## A target mean nearest-neighbour distance among crystals that contain nitrogen

The target is a mean nearest-neighbour distance of 2.03 Å, with a tolerance of 0.03 Å, among 10 crystals that contain nitrogen. Each candidate is calculated in turn with r2SCAN+D4 in the unnamed code. Already available for all candidates is the mean atomic mass, given in this table.

```
candidate	mean atomic mass (u)
SiC2N4 (Pn-3m)	15
LaN2 (I4/mmm)	56
InAlN2 (P-4m2)	42
AlN (P6_3/mmc)	20
H4CSN2 (Pnma)	10
Ga6AsPN4 (P3m1)	48
Al6AsPN4 (P3m1)	27
In6AsPN4 (P3m1)	71
KN3 (I4/mcm)	20
GaIn2N3 (P3m1)	57
```

Guided by earlier results for crystals that contain nitrogen, the search assumes that a higher mean atomic mass mostly means a larger mean nearest-neighbour distance.

The search begins with H4CSN2, which gives 1.14 Å.

Since the value is below the target, a candidate with a higher mean atomic mass is chosen: GaIn2N3, at 57 u. Its result is 2.04 Å.

With this result, the search has found its crystal.